At which share of Si replaced by Ge does the mean nearest-neighbour distance of CuPdSi4 (R-3m) come to 2.5644 Å, give or take 0.0060 Å? We answer this with PET-OMat-S runs in UPET 0.3.1. The available settings are limited to 0, 25, 50, 75 and 100 %, and the answer must be sought among these.

First run at 25 %: 2.4480 Å. That is too low, and one run doesn't show which way to go, so we tried 75 % next. It gives 2.4999 Å. Still not there, though the direction is right. At 100 % we get 2.5649 Å. That is within the tolerance, so the search stops here after three runs.